## Determination of the strain along [001] under uniaxial stress that gives Al3InAs3P (Pm) a specified volume per atom

Calculations with PET-OMat-S in UPET are used to find the strain along [001] under uniaxial stress at which the volume per atom of Al3InAs3P (Pm) comes to 24.06 Å³, to within 0.01 Å³. Calculations are available only at -2.4, -1.6, -0.8 and 0 %.

A first calculation at 0 % yields 24.15 Å³. The value obtained so far is too high. Since stretching a crystal usually gives it more volume, the next setting is −0.8 %, which gives 24.06 Å³. This satisfies the tolerance. The search therefore ends, having required two runs in total.